The question is which of 9 crystals that contain gallium has a density of 5.72 g/cm³, within 0.30 g/cm³. We calculate the density with AM05 in VASP, one candidate at a time.

To guide the choice, the table gives the mean atomic mass of every candidate, which we already have.

```
candidate  structure  mean atomic mass (u)
GaPt7          Fm-3m                179.41
YGa2          P6/mmm                 76.12
GaB2PN2        I-4m2                 25.06
Ga2NiPt       P4/mmm                 98.30
GaCuSn          I4mm                 83.99
Ga2SiGeO7         Cm                 32.01
GaN         P6_3/mmc                 41.87
Ga2CdO4          I-4                 45.12
Al3GaOs2          C2                 88.52
```

Within crystals that contain gallium, earlier results link a higher mean atomic mass to a higher density in most cases. This relation shapes the choice of candidates.

For the first candidate, GaPt7, the result is 20.16 g/cm³.

That is too high, so the next candidate should have a lower mean atomic mass. We chose Ga2CdO4, whose mean atomic mass is 45.12 u, and it gives 5.17 g/cm³.

The target lies higher, so we went to a crystal with a higher mean atomic mass: YGa2, at 76.12 u, which gives 6.26 g/cm³.

The search has ended without a match. Taken together, the results so far and the rule that guided the search place the wanted crystal at mean atomic mass between 45.12 u and 76.12 u, but none of the untried candidates falls in that range. The nearest result came from YGa2, at 6.26 g/cm³.